# Screening crystals of two elements for a wanted band gap

Using HSE06 in VASP, we calculate the band gap of 11 crystals of two elements one by one until one comes within 0.300 eV of 2.663 eV. These calculations start from structures that had already been relaxed with LDA.

Known mean atomic mass of the candidates:

```
candidate,structure,mean atomic mass (u)
SrF2,fluorite,42
SnO2,P4_2/nmc,50
SiGe,Imm2,50
MnSe,rock salt,67
HfO2,rutile,70
LaN,rock salt,76
SnO2,Fd-3m,50
TiO2,I4_1/amd,27
HgSe,zinc blende,140
Ga2S3,Imm2,47
SiO2,P4_12_12,20
```

In earlier results for crystals of two elements, the crystals with a smaller band gap were mostly the ones with a higher mean atomic mass, so we use the mean atomic mass to guide the search.

First up is MnSe, with a band gap of 0.000 eV. Too low, so the next candidate should have a lower mean atomic mass. We take Ga2S3 (47 u) and get 2.631 eV. The result falls inside the tolerance, so this crystal is the one we were after.